# Setting the minimum direct gap of YGaN2 (P3m1) by varying the biaxial strain in the (0001) plane

We ask at which biaxial strain in the (0001) plane the minimum direct gap of YGaN2 (P3m1) reaches 1.69 eV, within 0.06 eV. We answer this with r2SCAN calculations in the unnamed plane-wave code. Structural relaxation preceded these calculations and used PBEsol. Calculations are available only at -2.4, -1.2, 0, +1.2 and +2.4 %.

We start at -1.2 %. This gives 1.82 eV. This value is too high. One run does not show the direction, so we try +1.2 %. It gives 1.24 eV. The target lies between the results at -1.2 % and +1.2 %, so the next run is at 0 %, between the two. It gives 1.53 eV. No available setting meets the target. The neighbouring settings -1.2 % and 0 % bracket 1.69 eV, but both miss the tolerance. -1.2 % comes closest and gives 1.82 eV. A straight line between the two results crosses the target near -0.7 %.